# Searching lanthanum-doped crystals that contain oxygen for a crystal with a wanted change in volume per atom

Using the unnamed code with PBEsol, we calculate the change in volume per atom of 11 lanthanum-doped crystals that contain oxygen, one at a time, until one reaches 2.583 % within 0.200 %.

Earlier calculations give the distance to the site's neighbours of each candidate, listed below.

```json
[
  {"candidate": "BaSrTi2O6", "crystal structure": "Cm", "defect": "La-doped, cell of 40 atoms", "mean distance to neighbours (Å)": 2.7066},
  {"candidate": "GdO", "crystal structure": "zinc blende", "defect": "La-doped, cell of 32 atoms", "mean distance to neighbours (Å)": 2.3923},
  {"candidate": "CaCu2O3", "crystal structure": "Pmmn", "defect": "La-doped, cell of 48 atoms", "mean distance to neighbours (Å)": 2.4328},
  {"candidate": "CaHf2PbO6", "crystal structure": "Imm2", "defect": "La-doped, cell of 40 atoms", "mean distance to neighbours (Å)": 2.4607},
  {"candidate": "Ca2NbBiO6", "crystal structure": "Amm2", "defect": "La-doped, cell of 40 atoms", "mean distance to neighbours (Å)": 2.3450},
  {"candidate": "HfTi2VO8", "crystal structure": "P2", "defect": "La-doped, cell of 48 atoms", "mean distance to neighbours (Å)": 2.3585},
  {"candidate": "HfNb3O6", "crystal structure": "R-3", "defect": "La-doped, cell of 40 atoms", "mean distance to neighbours (Å)": 2.3233},
  {"candidate": "BaMoO3", "crystal structure": "cubic perovskite", "defect": "La-doped, cell of 40 atoms", "mean distance to neighbours (Å)": 2.7671},
  {"candidate": "SrO2", "crystal structure": "Cmcm", "defect": "La-doped, cell of 36 atoms", "mean distance to neighbours (Å)": 2.4625},
  {"candidate": "ScTaO4", "crystal structure": "Pnc2", "defect": "La-doped, cell of 24 atoms", "mean distance to neighbours (Å)": 2.3513},
  {"candidate": "ZrO2", "crystal structure": "rutile", "defect": "La-doped, cell of 24 atoms", "mean distance to neighbours (Å)": 2.3323}
]
```

We are guided by a trend from earlier results for lanthanum-doped crystals that contain oxygen: a larger distance to the site's neighbours mostly comes with a smaller change in volume per atom.

The first result, for La-doped HfTi2VO8, is 2.135 %. The result is below the target. Next is La-doped HfNb3O6, with a smaller distance to the site's neighbours of 2.3233 Å, giving 2.592 %. This crystal fits the search, and no further candidates need to be checked.